Strain along [0001] under uniaxial stress and the mean nearest-neighbour distance of CoPtO2 (R-3m)

At which strain along [0001] under uniaxial stress does the mean nearest-neighbour distance of CoPtO2 (R-3m) reach 1.938 Å, within 0.001 Å? Calculations with PET-OMat-S in UPET 0.3.1 answer this. The calculations can be done at 0, +1, +2 and +3 % only.

At +3 %, the first run yields 1.958 Å.

The value so far is too high. It is known that stretching a crystal usually moves its atoms apart. The next run therefore used +1 % and gave 1.944 Å.

A straight line through the last two runs reaches the target at about +0.1 %. The nearest available setting is 0 %. It gives 1.938 Å.

The value falls within the tolerance. The search took three runs in all.